CaWO3 (cubic perovskite): the pressure that gives a wanted volume per atom

At which pressure does the volume per atom of CaWO3 (cubic perovskite) reach 12.100 Å³, within 0.020 Å³? Calculations with r2SCAN in GPAW answer this. Runs are available only at 0, 2, 4 and 6 GPa.

First result: 12.205 Å³, at 0 GPa. So far the result is too high, and pressure lowers the volume per atom. The search therefore moves to 4 GPa, with 11.989 Å³. From a straight line through the last two runs, the estimate is 1.9 GPa. The run at 2 GPa, nearest to it, gives 12.095 Å³. The target, 12.100 Å³, is met within tolerance, and the search ends.